# Search over biaxial strain in its plane for a given maximum zone-centre phonon frequency without LO shift of ZnPbTe2 (single layer)

The runs below seek the biaxial strain in its plane at which ZnPbTe2 (single layer) has a maximum zone-centre phonon frequency without LO shift of 199 cm⁻¹, within 1 cm⁻¹. All of them were carried out with PBE in GPAW 26.7.0. Because runs are possible only at -0.5, 0, +0.5 and +1 %, any setting outside this list lies beyond what the data set can address.

The first run, at 0 %, gives 196 cm⁻¹.

The result is too low, but one run cannot show which way the setting should change, so the next calculation is done at -0.5 %. It gives 199 cm⁻¹.

The result falls within the tolerance around the target 199 cm⁻¹, which ended the search after two runs.